### Finding the pressure that gives Ge2BiSbTe5 (R3m) its target density

This search fixes the pressure for which Ge2BiSbTe5 (R3m) reaches a density of 7.5 g/cm³, give or take 0.1 g/cm³. Calculations: rev-vdW-DF2, Quantum ESPRESSO 7.5. The setup allows runs at 0, 1.5, 3 and 6 GPa and at no other settings.

First run at 1.5 GPa: 6.9 g/cm³.

So far the value is too low, and pressure raises the density. This points to 6 GPa as the next setting. It gives 7.5 g/cm³.

This is within the tolerance, so the search stops here.